At which pressure does the minimum direct gap of Zn2SeS (R3m) come to 1.497 eV, within a tolerance of 0.010 eV? Calculations with PBEsol, carried out in VASP 6.6.1, are used to answer this. Runs were possible at 0, 1, 2 and 3 GPa only, and the discussion below is confined to these settings.

Beginning at 0 GPa, the first run returns 1.416 eV. With the initial run placed at the end of the range and its result lying below the target, every remaining candidate setting lies on a single side. Of these, 1 GPa is taken next, and it gives 1.468 eV. A linear estimate based on the last two runs places the target near 1.6 GPa. The closest setting that can be used is 2 GPa, and there the result is 1.516 eV. A linear interpolation between the results for 1 GPa and 2 GPa suggests that the target of 1.497 eV would be reached at approximately 1.6 GPa. These two settings are neighbours, however, and neither yields a result within the tolerance, so the search ends without a match. The closer of them is 2 GPa, with 1.516 eV.